### Finding the strain along [001] under uniaxial stress that gives Te5Se (C2) the wanted uniaxial stress

For Te5Se (C2), the task is to tune the strain along [001] under uniaxial stress until the uniaxial stress is 0.16 GPa to within 0.03 GPa. The calculations were done with PBE+D4 in CP2K. For reference, the setup only allows runs at -1, -0.5, +0.5 and +1 %.

First run: +1 %, giving 0.31 GPa.

As the value is too high and more stretching needs more tensile stress, the search shifts to +0.5 %. That run gave 0.16 GPa. That sits within the tolerance of the target, so no further runs are needed. Total: two runs.